Calculations with PBE in CP2K are used to find the biaxial strain in the (010) plane at which the in-plane stress of TaNbAl2O8 (Cm) matches -8.959 GPa, with a tolerance of 0.800 GPa. Runs were possible at -2.4, -1.2, +1.2 and +2.4 % only, and the discussion below is confined to these settings.

Beginning at +1.2 %, the first run returns 3.881 GPa.

At -2.4 %, the calculation gives -9.345 GPa. This setting was selected because the preceding value was too high and because more stretching needs more tensile stress.

The result agrees with the target of -8.959 GPa to within the tolerance, so no further runs are required.

An interpolation between the runs places the exact value of -8.959 GPa at approximately -2.29 %.